The biaxial strain in the (001) plane at which Ta5Ge3 (I4/mcm) reaches the wanted mean nearest-neighbour distance

The question was which biaxial strain in the (001) plane brings the mean nearest-neighbour distance of Ta5Ge3 (I4/mcm) to 2.636 Å, give or take 0.001 Å. I answered it with PBE runs in VASP 6.6.1. We can only run it at -1, -0.5, 0, +0.5 and +1 %.

First I tried 0 %. The result was 2.651 Å.

So far the value is too high. Since stretching a crystal usually moves its atoms apart, the next setting should be -1 %. It gives 2.636 Å.

This lies within the tolerance of the target. The search took two runs.